At which biaxial strain in the (001) plane does the density of ScGa3O6 (Cm) reach 5.18 g/cm³, within 0.02 g/cm³? We answer this with PBEsol calculations in VASP. We can run calculations only at 0, +1, +2 and +3 %.

We start at 0 % and obtain 5.21 g/cm³. The current result is too high, and stretching a crystal usually lowers its density. The next run therefore uses +1 % and yields 5.13 g/cm³. Both neighbouring settings, 0 % and +1 %, miss the tolerance, although their results lie on either side of the target of 5.18 g/cm³. Of the two, 0 % is closer, with 5.21 g/cm³. A linear estimate puts the target at about +0.4 %.